### Finding the biaxial strain in the (001) plane that gives Ti2SnPb3O9 (Pm) a target band gap

The task is to find the biaxial strain in the (001) plane at which Ti2SnPb3O9 (Pm) has a band gap of 2.31 eV, to within 0.01 eV. The band gap is calculated with LDA+U in SIESTA. The crystal structures were relaxed beforehand with r2SCAN. We are restricted to runs at 0, +0.75, +1.5 and +2.25 %.

Starting at 0 %, we obtain 2.49 eV.

Next comes +0.75 %, which gives 2.43 eV. It is chosen because the first run, made at the extreme setting, gave a value that was too high, so only settings on the opposite side are left to try.

From a straight line through the two latest points, the target should be near +2.25 %. At +2.25 %, the nearest possible setting, we get 2.31 eV.

This is within the tolerance of the target, so the search ends here.

Here are all the runs in the sequence in which they were done.

```
strain (%)  band gap (eV)
0                    2.49
0.75                 2.43
2.25                 2.31
```